We have been determining, by calculation with PBEsol in VASP, which pressure gives AlCu2Ag (R3m) a lattice parameter a of 4.1777 Å to within 0.0030 Å. The calculations could only be carried out at 0, 1.5, 3, 4.5 and 6 GPa, so the answer has to be read from these settings.

Our starting point was 4.5 GPa, where the calculation gave 4.1901 Å. Since pressure usually shortens the lattice parameters, and the value found so far was too high, the search shifted to 6 GPa, where the result was 4.1774 Å. This lies within the tolerance, so the search ended here after two runs.